Matching a prescribed mean nearest-neighbour distance within a set of crystals that contain cobalt

Which of 13 crystals that contain cobalt has a mean nearest-neighbour distance of 2.72 Å, within 0.02 Å? We calculate mean nearest-neighbour distance for one candidate at a time, at the PET-OMat-S level with UPET 0.3.1.

Below, the candidates are listed with their known mean atomic mass.

```
candidate    structure  mean atomic mass (u)
MnCoNiPt        P4/mmm                 91.91
Al3CoRh4          P3m1                 68.94
Li2TiCoAs2       P-4m2                 45.09
Fe3Co3Pt2        P-4m2                 91.81
Co7Pd             Fmmm                 64.87
Al2CoAg         P4/mmm                 55.19
CoAgPdPt          Pmmm                117.08
CoPdGe          P4/nmm                 79.33
FeCo2NiB4           Pm                 34.46
Mg2Co3Ni3C2       P4mm                 42.55
CoNiPtSi6         I4mm                 53.47
Al5Co3Ni2        P-6m2                 42.91
CoRu              Cmmm                 80.00
```

Among crystals that contain cobalt, a higher mean atomic mass has mostly gone with a larger mean nearest-neighbour distance in earlier results. The choice of candidates follows this trend.

We begin with Al3CoRh4, obtaining 2.54 Å. A higher mean atomic mass is needed, and Fe3Co3Pt2 (91.81 u) is calculated next, returning 2.59 Å. Since the value is too low, CoAgPdPt is tried next, having a higher mean atomic mass of 117.08 u. It yields 2.73 Å. Matching the target of 2.72 Å, this crystal is the one sought, found after three runs.